We want the mean nearest-neighbour distance of MnFeBi2O6 (P4/mmm) to be 2.095 Å, within 0.003 Å. The question is which pressure gives this. Calculations with SevenNet-0 in SevenNet 0.13.0 answer it. Calculations are available only at 0, 4, 8 and 16 GPa.

First, a run at 0 GPa. This gives 2.121 Å. We have a value that is too high. It is known that pressure usually brings the atoms closer together. This points to 8 GPa as the next setting. That run gives 2.089 Å. Between 0 GPa and 8 GPa the value passes the target. We run at 4 GPa and get 2.105 Å. No setting meets the tolerance. The target 2.095 Å falls between the results for 4 GPa and 8 GPa, which are neighbouring settings. The closer of the two is 8 GPa. It gives 2.089 Å. A linear estimate puts the target at about 6.5 GPa.

Here are the runs from this exercise, listed in the order they were made.

```
pressure (GPa)  mean nearest-neighbour distance (Å)
0                                             2.121
8                                             2.089
4                                             2.105
```